The task is to find the biaxial strain in the (001) plane at which GeSnO4 (Cmmm) has a volume per atom of 10.90 Å³, to within 0.03 Å³, using calculations with CHGNet 0.3.0 in the chgnet package. Only -2, -1, 0, +1 and +2 % are available as settings for the runs, and any answer must be chosen from among them.

As a starting point we take -1 %, and the result is 11.02 Å³. Our current result is too high, and we know that stretching a crystal usually gives it more volume. This tells us which side of the range to search, and the next run, with -2 %, gives 10.89 Å³. This result is within the tolerance, which completes the search.